Target: electron affinity of 4.34 eV (tolerance 0.04 eV). Candidates: 11 films that contain zinc. Method: r2SCAN, the unnamed code, one candidate per run.

Values of the band gap, known from earlier calculations, are:

| candidate | crystal structure | film | band gap (eV) |
|---|---|---|---|
| Zn4CdTe4Se(100) | Imm2 | 6.4 Å | 2.053 |
| ZnTe(11-20) | P6_422 | 7.1 Å | 0.888 |
| ZnCd3O4(010) | C2/m | 6.6 Å | 0.170 |
| Zn4CdTeSe4(010) | Imm2 | 6.2 Å | 1.499 |
| ZnCd4Te4Se(100) | I-4m2 | 9.0 Å | 1.756 |
| ZnO(100) | – | 11 Å, Zn at the surface | 1.391 |
| MgZn2Cd2Te5(11-20) | R3m | 6.7 Å | 2.148 |
| Mg2ZnCd2S5(100) | Imm2 | 6.0 Å | 2.515 |
| ZnAlInO4(11-20) | R3m | 6.6 Å | 2.369 |
| MgZn4S5(11-20) | R3m | 3.9 Å | 3.563 |
| Zn5Te4Se(11-20) | R3m | 6.4 Å | 1.997 |

The choice of the next candidate follows a trend seen in earlier results for films that contain zinc: a larger band gap mostly comes with a smaller electron affinity.

For MgZn4S5(11-20), the first candidate, the calculation gives 2.92 eV.

Since the value is below the target, ZnO(100) is chosen for its smaller band gap (1.391 eV). Result: 4.35 eV.

The result matches 4.34 eV, so this crystal is the one sought. The search ends after two runs.